It was to be determined which of 8 crystals that contain gold has a density of states near the Fermi level of 0.41 states/eV per atom within 0.02 states/eV per atom. Candidates were calculated one after the other using PySCF at the LDA level. Prior to these calculations, the structures were relaxed with PBEsol.

The table below gives the previously known mean atomic mass of each candidate.

```
candidate	mean atomic mass (u)
InAu3 (P-6m2)	176
CuAuPdSn (P3m1)	121
Mn3Zn2Au (P-3m1)	82
InAu3 (Cu3Au type)	176
Zn2Fe3Au (P-3m1)	83
AuS (wurtzite)	115
Zn2Cr3Au (P-3m1)	81
InAu4Sn (R3)	170
```

For crystals that contain gold, it was found earlier that the density of states near the Fermi level is mostly lower where the mean atomic mass is higher. This trend is used in selecting candidates.

InAu4Sn was calculated first, yielding a density of states near the Fermi level of 0.29 states/eV per atom. A result below the target was obtained, so AuS was selected, having a lower mean atomic mass of 115 u. The calculation gave 0.69 states/eV per atom. A result above the target was obtained, so CuAuPdSn was selected, having a higher mean atomic mass of 121 u. The calculation gave 0.44 states/eV per atom. The search was ended without a match. From the results obtained so far and the rule by which the search was guided, the mean atomic mass of the wanted crystal is expected to lie between 121 u and 170 u, but none of the untried candidates falls in that interval. The closest result was obtained for CuAuPdSn, with 0.44 states/eV per atom.